The goal here is to find the pressure at which Hf (hcp) has a volume per atom of 21.010 Å³, within 0.050 Å³. We answer this with PBEsol, using VASP 6.6.1. The set of allowed settings is limited to 0, 1.5, 3, 4.5 and 6 GPa.

The search begins with a run at 0 GPa, which gives 21.538 Å³.

We know that pressure lowers the volume per atom. With the current value too high, this points to 1.5 GPa as the next setting, which gives 21.266 Å³.

Following a straight line through the last two points, the target should lie near 2.9 GPa. So the next run is at 3 GPa, the closest setting, and gives 21.007 Å³.

That is close enough to 21.010 Å³, and no further runs are needed.